Finding a crystal with a chosen lattice thermal conductivity at 300 K among crystals of space group R-3m

Candidates are calculated one after another until one has a lattice thermal conductivity at 300 K of 119.99 W/(m K), within 8.00 W/(m K). The pool holds 13 crystals of space group R-3m. The method is PET-OMat-S+D3(BJ) in UPET 0.3.1. The following table lists each candidate with its mean atomic mass.

```
candidate,mean atomic mass (u)
B6O,12
B6As,20
ZnSiN2,30
AlCuO2,31
Mg2PI,52
B6P,14
Sr2PI,83
Sr2AsI,94
InAlN2,42
GaCuO2,41
Sr2IN,79
CdCl2,61
CdBr2,91
```

This search draws on earlier results for crystals of space group R-3m. In those, the lattice thermal conductivity at 300 K was mostly lower when the mean atomic mass was higher. The next candidate is chosen accordingly. Candidate one is CdBr2. The calculated value is 1.68 W/(m K). The target is higher. Hence Mg2PI is tried, whose mean atomic mass is lower at 52 u. Its value is 2.58 W/(m K). The value is too low. The search moves to a lower mean atomic mass. For B6O, with 12 u, the result is 229.67 W/(m K). The linear estimate from the last two results is a mean atomic mass of roughly 31 u. AlCuO2, with 31 u, is the closest of those left, and its result is 56.48 W/(m K). The last two results, joined by a straight line, suggest a mean atomic mass of about 24 u. Among those left, B6As (20 u) is closest, and it gives 119.46 W/(m K). This result meets the target of 119.99 W/(m K). The search ends with this crystal.